Calculations with PET-MAD-S 1.6 in UPET 0.3.1 were performed for one candidate at a time, in order to identify among 12 crystals of space group R3m that contain sulfur one whose maximum zone-centre phonon frequency without LO shift is 404.37 cm⁻¹, within 5.00 cm⁻¹.

The candidates are listed below together with their bulk modulus, as determined in earlier calculations.

| candidate | bulk modulus (GPa) |
|---|---|
| Cd5Te2Se2S | 44.37 |
| Mg5TeS4 | 52.26 |
| Zn5SeS4 | 71.93 |
| Mg3Cd5SeS7 | 58.12 |
| ZnAlAsS | 68.07 |
| TiSn3TeS7 | 45.87 |
| Zn5TeSe2S2 | 62.23 |
| In2CS | 72.93 |
| CdCu4S5 | 81.40 |
| Zn5Te2Se2S | 56.55 |
| Cd2Hg5S7 | 55.60 |
| Hg5Te2Se2S | 42.63 |

Among crystals of space group R3m that contain sulfur, a higher bulk modulus has been found in earlier results to go mostly with a higher maximum zone-centre phonon frequency without LO shift, and the choice of candidates was guided accordingly. First, Hg5Te2Se2S was calculated, yielding a maximum zone-centre phonon frequency without LO shift of 245.75 cm⁻¹. A crystal with a higher bulk modulus was needed after this low value, and ZnAlAsS, at 68.07 GPa, was calculated, giving 403.24 cm⁻¹. Since the result corresponds to the target of 404.37 cm⁻¹, this crystal was taken as the one sought.